At which pressure does the volume per atom of SiO2 (C2) reach 16.3 Å³, within 0.2 Å³? This is answered by calculations with PBE in VASP 6.6.1. Only the settings 0, 2.5, 5 and 10 GPa can be computed.

The search starts at 5 GPa. The result there is 15.8 Å³. The value so far is too low. Since pressure lowers the volume per atom, the next setting is 2.5 GPa, which gives 16.6 Å³. No setting meets the target. The target of 16.3 Å³ lies between the results for 2.5 GPa and 5 GPa, which are neighbouring settings, but neither result is within the tolerance. The closest is 2.5 GPa, with 16.6 Å³. A straight line between the two results reaches 16.3 Å³ at about 3.4 GPa.